This search targets a minimum direct gap of 0.433 eV (within 0.004 eV) for Zn2In2CdO6 (R3m), varying the biaxial strain in the (11-20) plane. All runs use PBE in CP2K 2026.2. The crystal structures were relaxed beforehand with PBEsol. Runs can be performed at -1.6, -0.8, 0, +0.8 and +1.6 %, but not at any intermediate setting.

At +0.8 %, the first result is 0.366 eV. Too low so far. To see which way to move, we add a run at 0 %, giving 0.422 eV. We moved in the right direction but fell short, and try -1.6 % next. It gives 0.445 eV. A linear estimate from the last two results points to about -0.77 %, so we run at -0.8 % and obtain 0.432 eV. The result falls within the tolerance, and no further runs are needed.